This section determines the strain along [100] under uniaxial stress at which the uniaxial stress of WMoN2 (Imm2) reaches 6.79 GPa, within 0.70 GPa. The question is answered by calculations with PET-OMAD-S in UPET. Calculations can be performed only at the following settings: -2, -1, +1 and +2 %.

The first run, at -2 %, gives -8.10 GPa. The result so far is too low. The relation that more stretching needs more tensile stress determines the side on which the search continues, and the calculation at -1 % yields -3.83 GPa.

Although the previous step moved toward the target, it fell short. The search continues further at +2 %, which yields 6.55 GPa. With this result the target of 6.79 GPa is met within the tolerance, and the search is complete.